We look for a crystal among 10 crystals of space group P4/mmm that contain oxygen whose degree of spin polarisation near the Fermi level is 100.78 %, within 2.00 %. The degree of spin polarisation near the Fermi level is calculated with LDA, using Quantum ESPRESSO, for one candidate after the other. Before these calculations, the structures had been relaxed with another method, PBE. Before the search begins, the mean atomic mass is known for every candidate. The table lists these values.

<table>
<tr><th>candidate</th><th>mean atomic mass (u)</th></tr>
<tr><td>Ba2NbFeO6</td><td>51.94</td></tr>
<tr><td>Sr2FePtO6</td><td>52.22</td></tr>
<tr><td>Sr2FeOsO6</td><td>51.73</td></tr>
<tr><td>La2VRuO6</td><td>52.58</td></tr>
<tr><td>Ba2HfCrO6</td><td>60.11</td></tr>
<tr><td>Sr2NbRuO6</td><td>46.52</td></tr>
<tr><td>Ba2HfVO6</td><td>60.01</td></tr>
<tr><td>VCdSO2</td><td>45.48</td></tr>
<tr><td>Sr2MnPtO6</td><td>52.13</td></tr>
<tr><td>NbFePb2O6</td><td>65.91</td></tr>
</table>

Earlier results for crystals of space group P4/mmm that contain oxygen show that those with a higher mean atomic mass mostly have a higher degree of spin polarisation near the Fermi level. We use this to guide the choice of the next candidate. The search starts with Sr2MnPtO6, which gives 24.84 %. The value falls short of the target, so we go to a higher mean atomic mass. For Ba2HfCrO6 (mean atomic mass 60.11 u), the result is 99.70 %. The search ends here, as this crystal matches what we were looking for.